Target transverse speed of sound in crystals that contain tellurium

Goal: find, among 9 crystals that contain tellurium, a crystal whose transverse speed of sound is within 0.03 km/s of 2.10 km/s. The transverse speed of sound of each candidate is calculated separately with PBE+D3(BJ) in SIESTA.

The mean atomic mass of each candidate is already known and listed below.

```
candidate        structure  mean atomic mass (u)
Zn3Hg3Te2Se3S         P31m                 110.2
Mg3Ag2Te4            P-43m                  88.8
MgTe           zinc blende                  76.0
ZnCdTe2               P3m1                 108.2
BaLiTeF             P4/nmm                  72.7
HgCdTe2              P-4m2                 142.1
Cd2TeSe               P3m1                 107.8
CdTe           zinc blende                 120.0
ZnHgTeSe              P3m1                 118.1
```

Earlier results for crystals that contain tellurium show that those with a higher mean atomic mass mostly have a lower transverse speed of sound. This guides the choice of candidates.

The search begins with Cd2TeSe, which gives 1.34 km/s.

That is too low, so a crystal with a lower mean atomic mass comes next: MgTe, with a mean atomic mass of 76.0 u. It gives 1.72 km/s.

Since the value is below the target, the next candidate has a lower mean atomic mass: BaLiTeF at 72.7 u, giving 2.24 km/s.

Based on the results so far and the search rule, the wanted crystal should have a mean atomic mass between 72.7 u and 76.0 u. None of the untried candidates lies in this range. The closest result was that of BaLiTeF, at 2.24 km/s.